For Cd2Pb3Se5 (C2/m), at which biaxial strain in the (001) plane does the density come to 7.56 g/cm³ within 0.02 g/cm³? This is settled by r2SCAN calculations in VASP. The set-up allows -2, -1, 0, +1 and +2 % only, so any answer has to come from one of these.

The first run, at 0 %, gives 7.65 g/cm³. Because stretching a crystal usually lowers its density, and the current value is too high, +2 % is the setting to try next. It gives 7.46 g/cm³. On a straight line through the last two results, the target would lie at about +0.9 %. The nearest setting to hand is +1 %. It gives 7.56 g/cm³. That is within the tolerance of the target, so the search stops here after three runs.

For the record, every run described above, oldest first:

| strain (%) | density (g/cm³) |
|---|---|
| 0 | 7.65 |
| 2 | 7.46 |
| 1 | 7.56 |